Among 9 nickel-doped crystals that contain iron, one with a substitution energy of 0.306 eV is wanted. Results within 0.050 eV count as a match. The substitution energy comes from PBEsol calculations in the unnamed plane-wave code, done for one candidate after another. The table below lists the distance to the site's neighbours of each candidate. These values come from earlier calculations.

```
candidate	crystal structure	defect	mean distance to neighbours (Å)
Al5FeCu4	P4/mmm	Ni-doped, cell of 40 atoms	2.461
FeSb3	Im-3	Ni-doped, cell of 32 atoms	2.544
GaFe3	P6_3/mmc	Ni-doped, cell of 24 atoms	2.532
FeSi	CsCl type	Ni-doped, cell of 32 atoms	2.384
Fe11Si5	Pm-3m	Ni-doped, cell of 32 atoms	2.412
Fe	bcc	Ni-doped, cell of 32 atoms	2.428
Fe2TeSO8F2	C2	Ni-doped, cell of 28 atoms	1.925
CaFe2As2	I4/mmm	Ni-doped, cell of 25 atoms	2.336
FeGe2	I4/mcm	Ni-doped, cell of 24 atoms	2.510
```

Earlier results for nickel-doped crystals that contain iron show a trend. Those with a larger distance to the site's neighbours mostly have a lower substitution energy. We use this to guide the choice. The first crystal to be calculated is Ni-doped FeGe2. It gives -0.084 eV. The value lies below the target. A crystal with a smaller distance to the site's neighbours is therefore next. This is Ni-doped Fe, at 2.428 Å. The result is 0.336 eV. The result lies within the tolerance. This crystal is the answer, found after two runs.